Control of the strain normal to the plane of Ti3GeO8 (Cm) by biaxial strain in the (100) plane

Using UPET 0.3.1 with PET-OMat-S+D3(BJ), we search for the biaxial strain in the (100) plane that brings the strain normal to the plane of Ti3GeO8 (Cm) to 4.628 % within 0.400 %. Calculations are available only at -3, -1.5, +1.5 and +3 %.

At +1.5 %, the result is -1.941 %. With the value too low, the next step follows from physics: a crystal that is stretched in a plane usually gets thinner across it. Hence -3 %, giving 4.627 %. With this result within tolerance, the search for 4.628 % ends.